**NaGe2N3 (Cmc2_1): locating the strain along [010] under uniaxial stress that yields a chosen band gap**

For NaGe2N3 (Cmc2_1), the strain along [010] under uniaxial stress is sought at which the band gap equals 3.21 eV to within 0.01 eV. The band gap is calculated with r2SCAN+D3(BJ)-ATM using the unnamed plane-wave code. Only the settings -2.25, -1.5, -0.75 and 0 % were available for the calculations.

The series began at 0 %, with a result of 3.15 eV.

Since the first run already sat at the end of the range and fell short of the target, the only settings left to test are on the opposite side. Setting -1.5 % was taken next and gave 3.21 eV. This result falls within the accepted tolerance around the target of 3.21 eV. No further setting was tested.